The aim is to find, among 14 crystals that contain cadmium, a crystal whose mean nearest-neighbour distance is within 0.02 Å of 2.89 Å. Each candidate is calculated in turn with PET-OMAD-S in UPET.

Each candidate's mean atomic mass, already known, is listed in the table.

| candidate | mean atomic mass (u) |
|---|---|
| ZnCdHgTe3 (Cm) | 126.86 |
| ZnBe2Cd3Se5S (P3m1) | 70.63 |
| Cd3TeSe2 (P-3m1) | 103.80 |
| CdCu2SnTe4 (Aem2) | 108.58 |
| CdHgAs4 (P222_1) | 102.11 |
| Ca2CdSnS4 (P4/mmm) | 54.94 |
| CdPbSe2 (P-4m2) | 119.39 |
| Mg3Cd5Hg2Se8S2 (Pm) | 86.60 |
| Mg4CdS5 (I-4m2) | 36.99 |
| Cd8Te6SeS (Pmm2) | 110.99 |
| CaCdS2O8 (Amm2) | 28.72 |
| Sr2CdPt2 (Immm) | 135.56 |
| CdSn3Se2S2 (R-3m) | 86.33 |
| Ti2CdPb (P4/mmm) | 103.84 |

Among crystals that contain cadmium, a higher mean atomic mass has mostly gone with a larger mean nearest-neighbour distance in earlier results. The choice is guided by this.

The search begins with CaCdS2O8, with a mean nearest-neighbour distance of 1.62 Å. Since the result is too low, we turn to a higher mean atomic mass and take Sr2CdPt2 (135.56 u). It gives 2.89 Å. This crystal matches the target of 2.89 Å within tolerance and is the one sought, found after two runs.